# Screening of crystals of two elements for a given minimum direct gap

Task: find which of 14 crystals of two elements has a minimum direct gap of 5.576 eV, within 0.200 eV. The minimum direct gap is calculated for one candidate at a time with B3LYP in the unnamed code. Structures used here come from an earlier relaxation with PBE.

The table below gives the mean atomic mass of every candidate, known in advance.

```
candidate     structure  mean atomic mass (u)
SiO2           P4_2/mnm                    20
AlN             WC type                    20
TiO2           P4_2/nmc                    27
ZrO2           P4_2/mnm                    41
InN            wurtzite                    64
SiO2                 C2                    20
SnO2           P4_2/mnm                    50
SiO2             rutile                    20
RuAs2              Pnnm                    84
SiO2           I4_1/amd                    20
GeO2           P4_2/mnm                    35
ZrO2           P4_2/nmc                    41
La2O3             P-3m1                    65
Na2O       antifluorite                    21
```

For crystals of two elements, earlier results link a higher mean atomic mass to a mostly smaller minimum direct gap. The next candidate is chosen on that basis. The first candidate is SiO2 (P4_2/mnm). Its minimum direct gap comes out as 7.458 eV. The result is too high. ZrO2 (P4_2/mnm), with a higher mean atomic mass (41 u), follows and gives 5.483 eV. This is the crystal that was looked for, and the search ends.